We determine the biaxial strain in the (100) plane at which SnO2 (rutile) attains a volume per atom of 11.95 Å³ to within 0.01 Å³, using HSE06 in the unnamed plane-wave code. Calculations are available only at -0.75, 0, +0.75 and +1.5 %.

We start at 0 % and obtain 12.02 Å³. The value obtained so far is too high. It is known that stretching a crystal usually gives it more volume, so the search moves to -0.75 % and obtains 11.95 Å³. The run at -0.75 % gives 11.95 Å³, which meets the target of 11.95 Å³ after two runs.